WMoN2 (Pmm2): matching a target Fermi velocity by varying the biaxial strain in the (010) plane

We searched for the biaxial strain in the (010) plane that gave WMoN2 (Pmm2) a Fermi velocity of 5.634 ×10⁵ m/s, within 0.009 ×10⁵ m/s. The calculations used LDA in VASP. We could run the calculations at -1, -0.5, 0, +0.5 and +1 % and at no other settings.

The search began at +0.5 %, which gave 5.662 ×10⁵ m/s.
The value lay above the target. One run could not tell us which way to move. At -0.5 %, we got 5.753 ×10⁵ m/s.
A straight line through the last two runs reached the target at about +0.81 %. The nearest available setting was +1 %. It gave 5.618 ×10⁵ m/s.
The target of 5.634 ×10⁵ m/s fell between the results for +0.5 % and +1 %. These were neighbours among the settings. Neither came within the tolerance. The search found no setting. The nearest result was 5.618 ×10⁵ m/s, for +1 %. A linear estimate put the target at about +0.82 %.